Selecting among crystals of space group P-4m2 by their effective electron mass

This page records a search among 8 crystals of space group P-4m2 for an effective electron mass of 0.39 mₑ (tolerance 0.02 mₑ). Each candidate was calculated individually with r2SCAN as implemented in VASP.

The minimum direct gap of each candidate is known from earlier calculations and is listed in the table below.

```
candidate	minimum direct gap (eV)
GaBN2	3.9
Hf4Ti2SiGeO16	4.3
AlInSbP	0.5
Al2PN	2.1
AlBN2	3.6
PtSnS4	1.8
InBN2	1.1
In3AgP2Se2	0.4
```

The selection is guided by earlier results for crystals of space group P-4m2: in these, a larger minimum direct gap mostly goes with a larger effective electron mass.

The value obtained for In3AgP2Se2, the starting candidate, is 0.06 mₑ. The next candidate is InBN2, selected for its larger minimum direct gap of 1.1 eV, since the previous value was too low. Its result is 0.18 mₑ. Linear estimate from the last two points: target at a minimum direct gap of about 2.3 eV. Closest remaining candidate: Al2PN, at 2.1 eV. Result: 0.34 mₑ. The value lies below the target. AlBN2, whose minimum direct gap is larger at 3.6 eV, is therefore calculated next and gives 0.40 mₑ. The result falls within the tolerance, so this crystal is the one that was looked for, and the search ends after four runs.